Target: a minimum direct gap of 4.262 eV for Na3LiNb4O12 (C2), within 0.009 eV. Setting varied: biaxial strain in the (001) plane. Each run is calculated with r2SCAN in VASP. Calculations can be performed at -1.5, -0.75, 0, +0.75 and +1.5 % only.

At 0 %, the first run yields 4.323 eV. Too high, but a single run cannot show which way to move. The second run, at +1.5 %, yields 4.193 eV. A straight line through the last two runs reaches the target at about +0.70 %. The nearest available setting is +0.75 %, which gives 4.262 eV. That lies within the tolerance, which ends the search.

For reference, the runs described above appear below in the order of execution.

```
strain (%)  minimum direct gap (eV)
0                             4.323
1.5                           4.193
0.75                          4.262
```